### Finding a crystal with a given band gap among crystals of space group R32

There are 8 crystals of space group R32 to choose from. The aim is a band gap of 1.50 eV, within 0.20 eV. Candidates are calculated one after the other with PBE+D3(BJ) in GPAW. The geometries come from an earlier relaxation with PBEsol, a separate method. The table below lists the mean atomic mass of each candidate. These values are already known.

| candidate | mean atomic mass (u) |
|---|---|
| AlGaO3 | 28.9 |
| Mg6P3BrCl2 | 32.5 |
| Al7Te10 | 86.2 |
| KBe2BO3F2 | 17.1 |
| AlInO3 | 38.0 |
| Al3GaO6 | 24.7 |
| LiBe2BO3F2 | 13.5 |
| Au5Sb | 184.4 |

Earlier results for crystals of space group R32 help here. In them, mean atomic mass and band gap mostly move in opposite directions. The choice of candidate follows from this. The first candidate is Au5Sb. Its band gap comes out at 0.00 eV. This result is too low. A crystal with a lower mean atomic mass is tried next. That is Al7Te10, with a mean atomic mass of 86.2 u. It gives 1.46 eV. This crystal meets the target within the tolerance. No further candidates are needed.